The aim is to determine the strain along [0001] under uniaxial stress for which Ta3FeS6 (P6_322) attains a volume per atom of 16.63 Å³, within a tolerance of 0.01 Å³. The calculations are carried out in UPET 0.3.1 with PET-OMat-S. Calculations are available only at the following settings: -1.5, -1, -0.5 and 0 %.

The search begins at −1.5 %, where the result is 16.46 Å³. So far the result is too low. It is known that stretching a crystal usually gives it more volume. The search therefore moves to −0.5 %, which yields 16.58 Å³. From the last two runs, a linear estimate puts the target at about −0.08 %. Of the settings available, 0 % lies closest, and there the result is 16.63 Å³. With this result inside the tolerance, the search is complete after three runs.